To find the pressure giving ZrO2 (P4_2/nmc) a volume per atom of 10.87 Å³ (tolerance 0.03 Å³), a series of PBEsol calculations was run in VASP 6.6.1. Only the settings 0, 1.5, 3 and 6 GPa can be run.

Run 1 at 0 GPa gives 11.10 Å³. So far the value is too high. It is known that pressure lowers the volume per atom. The next setting is therefore 3 GPa, which gives 10.93 Å³.

Continuing in the same direction, a run at 6 GPa gives 10.77 Å³. No setting satisfies the tolerance. The neighbouring settings 3 GPa and 6 GPa bracket the target of 10.87 Å³, and of these 3 GPa comes closest, with 10.93 Å³. Interpolating linearly between them places 10.87 Å³ at about 4.1 GPa.